For YSc4In3N8 (Pm), the share of In replaced by Al giving a lattice parameter b of 3.2923 Å, with a tolerance of 0.0090 Å, was searched for. The calculations were carried out at the PBE level using CP2K 2026.2. No runs can be carried out except at 0, 33.3, 66.7 and 100 %.

The starting point was 66.7 %, for which 3.1710 Å was found.

The first value lies below the target. To establish which way to proceed, a second run was carried out at 100 %. The result was 3.1244 Å.

The last step went in the wrong direction. The next run was therefore made on the other side, at 0 %, and gave 3.2958 Å.

The value of 3.2958 Å at 0 % satisfies the target. The search was ended after three runs.

The complete sequence of runs is given in the following table.

<table>
<tr><th>share replaced (%)</th><th>b (Å)</th></tr>
<tr><td>66.7</td><td>3.1710</td></tr>
<tr><td>100</td><td>3.1244</td></tr>
<tr><td>0</td><td>3.2958</td></tr>
</table>